Target: a density of 6.42 g/cm³, with a tolerance of 0.30 g/cm³, from a pool of 12 crystals that contain carbon. We calculate candidates one by one with PBE in VASP. Here is the mean atomic mass of every candidate, which we know beforehand.

```json
[
  {"candidate": "TiNbCN", "structure": "P4/mmm", "mean atomic mass (u)": 42},
  {"candidate": "Li2C3", "structure": "C2/m", "mean atomic mass (u)": 10},
  {"candidate": "Si7SnC8", "structure": "P3m1", "mean atomic mass (u)": 26},
  {"candidate": "ScAuC2", "structure": "P4/nmm", "mean atomic mass (u)": 66},
  {"candidate": "ZrHf2CN2", "structure": "C2/m", "mean atomic mass (u)": 81},
  {"candidate": "ZrHf2CN2", "structure": "C2", "mean atomic mass (u)": 81},
  {"candidate": "Sn3C5", "structure": "P-43m", "mean atomic mass (u)": 52},
  {"candidate": "Si3Pb2C5", "structure": "Cm", "mean atomic mass (u)": 56},
  {"candidate": "SiSnC2", "structure": "P6_3mc", "mean atomic mass (u)": 43},
  {"candidate": "Ta3MoC4", "structure": "Pm-3m", "mean atomic mass (u)": 86},
  {"candidate": "Si3C2", "structure": "R3m", "mean atomic mass (u)": 22},
  {"candidate": "NbAuGeC", "structure": "R3m", "mean atomic mass (u)": 94}
]
```

Earlier results for crystals that contain carbon show that those with a higher mean atomic mass mostly have a higher density. We use this to choose the next candidate. The first candidate is ZrHf2CN2 (C2/m), and its density comes out as 11.14 g/cm³. Too high, which points to a lower mean atomic mass. SiSnC2, at 43 u, gives 5.31 g/cm³. The linear estimate from the last two results is a mean atomic mass of about 50 u. Of those left, Sn3C5 is nearest at 52 u: 6.55 g/cm³. That matches the target 6.42 g/cm³ within the tolerance, so this is the crystal we wanted.